Suppose we want the lattice parameter a of Sb2Te3 (single layer) to be 4.35 Å, within 0.01 Å. At which share of Sb replaced by Bi does this happen? We find out through calculations with PBE, run in VASP. Only 0, 25, 50, 75 and 100 % are available as settings for the runs, and any answer must be chosen from among them.

At 0 %, the starting point of the search, the result is 4.29 Å. Since the first run sat at the edge of the available settings and its value was too low, all remaining candidates lie on one side. Of these, 25 % comes next, and it gives 4.32 Å. A linear estimate from the last two runs points to roughly 50 %. The nearest setting we can use is 50 %, which gives 4.35 Å. The result lies within the tolerance, which means the search is finished. Reaching 4.35 Å took three runs.